**Determination of the share of Sb replaced by Ge that yields a prescribed distance to the site's neighbours in Sb2Se3 (sheet)**

A sequence of runs with PET-OMat-S in UPET is carried out to identify the share of Sb replaced by Ge at which the distance to the site's neighbours of Sb2Se3 (sheet) equals 2.840 Å within 0.005 Å. The settings considered here are restricted to 0, 4.17, 6.25 and 12.5 %.

Starting at 4.17 %, the calculation gives 2.913 Å. Since the value is too high and the direction of change is not yet known, a second calculation is carried out at 0 %, yielding 2.949 Å.

A linear estimate from the last two runs places the target near 12.6 %. The closest setting available is 12.5 %, and it yields 2.841 Å. With this value, the target of 2.840 Å is met within the tolerance, so the search was ended after three runs.

A complete list of the runs, arranged chronologically, is given in the following table.

| share replaced (%) | mean distance to neighbours (Å) |
|---|---|
| 4.17 | 2.913 |
| 0 | 2.949 |
| 12.5 | 2.841 |